**Setting the thickness of a film with (100) faces to match a wanted work function for WP2 (C2/m)**

At what thickness of a film with (100) faces does WP2 (C2/m) reach a work function of 4.736 eV, to within 0.005 eV? To find out, we run PBEsol calculations in GPAW at several settings. The set of settings that can be run is fixed to 3.7, 7.4, 11.1 and 14.8 Å.

Running at 11.1 Å first, we obtain 4.698 eV. That is too low, and one run does not tell us which way to go, so we try 3.7 Å next. It gives 4.760 eV. Since the runs at 3.7 Å and 11.1 Å bracket the target, the next run is at 7.4 Å, in between. The result is 4.739 eV. The result of 4.739 eV at 7.4 Å is within tolerance, and the search ends here after three runs.